Which of 13 crystals of space group Pnma has a Young's modulus of 208.4 GPa, within 9.0 GPa? To find out, I calculated the Young's modulus of the candidates one at a time with MACE-MPA-0 in MACE. Earlier calculations provide the mean nearest-neighbour distance for all of the candidates, which I list here.

```json
[
  {"candidate": "CaOsS3", "mean nearest-neighbour distance (Å)": 2.455},
  {"candidate": "CsBaBr3", "mean nearest-neighbour distance (Å)": 3.341},
  {"candidate": "SrH2", "mean nearest-neighbour distance (Å)": 2.479},
  {"candidate": "Li2MgP", "mean nearest-neighbour distance (Å)": 2.541},
  {"candidate": "MgCuP", "mean nearest-neighbour distance (Å)": 2.487},
  {"candidate": "HfMoC", "mean nearest-neighbour distance (Å)": 2.153},
  {"candidate": "YGaO3", "mean nearest-neighbour distance (Å)": 2.056},
  {"candidate": "CuBiO2", "mean nearest-neighbour distance (Å)": 2.101},
  {"candidate": "Nb3C2", "mean nearest-neighbour distance (Å)": 2.250},
  {"candidate": "TlAgTe", "mean nearest-neighbour distance (Å)": 3.039},
  {"candidate": "PdSi", "mean nearest-neighbour distance (Å)": 2.462},
  {"candidate": "ZnSiO3", "mean nearest-neighbour distance (Å)": 1.851},
  {"candidate": "CaSO3", "mean nearest-neighbour distance (Å)": 1.720}
]
```

Among crystals of space group Pnma, a larger mean nearest-neighbour distance has mostly gone together with a lower Young's modulus in earlier results, and this guided the search.

1. I began with ZnSiO3, whose Young's modulus came out as 324.3 GPa.
2. That is too high, so I took a crystal with a larger mean nearest-neighbour distance next: CaOsS3, with a mean nearest-neighbour distance of 2.455 Å. It gave 83.5 GPa.
3. A linear estimate from the last two results gives a mean nearest-neighbour distance of about 2.142 Å. The closest remaining candidate is HfMoC, with 2.153 Å, which gave 135.0 GPa.
4. This value is too low. A smaller mean nearest-neighbour distance was called for, so I chose YGaO3, at 2.056 Å, which gave 212.7 GPa.

The search can stop here, as this crystal matches the target value, 208.4 GPa.